Search log for Al4PN3 (Pm): which share of Al replaced by Ga gives an effective electron mass of 0.216 mₑ, with a tolerance of 0.004 mₑ? Each point is an mBJ calculation in VASP. The geometries used here come from an earlier relaxation with r2SCAN. Of all possible settings, only 0, 25, 50 and 75 % can be used in a run.

At 25 %, the first calculation returns 0.284 mₑ. The value lies above the target. Since one run cannot tell which direction helps, a second is made at 50 %, with 0.261 mₑ. Still short of the target, though the direction was right. Next is 75 %, with 0.217 mₑ. Close enough to 0.216 mₑ. Done after three runs.